Adjustment of shear strain between [110] and [001] to set the band gap of CaO (rock salt)

The shear strain between [110] and [001] is sought at which CaO (rock salt) has a band gap of 3.52 eV, with a tolerance of 0.01 eV. Calculations with PBEsol in Quantum ESPRESSO 7.5 decide the question. The set of permitted settings is restricted to 0, +1.5, +3 and +4.5 %.

Run 1: at +4.5 %, result 3.46 eV. With +1.5 %, the next run gives 3.52 eV. This setting was chosen because the first run, made at the outermost available setting, gave a value below the target, which leaves settings on one side only. With this result the target of 3.52 eV is reached within the tolerance, and the search stops.